This report covers a search for the pressure that gives BaO (rock salt) a minimum direct gap of 3.297 eV within 0.009 eV, based on G0W0@PBE calculations in VASP 6.6.1. All structures were first relaxed with r2SCAN and then used as input. Only 0, 1, 2 and 4 GPa are available as settings for the runs.

The first run, at 2 GPa, gives 3.207 eV.

Too low. With one point the trend is unknown, so 0 GPa is tried next, giving 3.294 eV. That meets the target of 3.297 eV within the set tolerance, so no further runs are needed.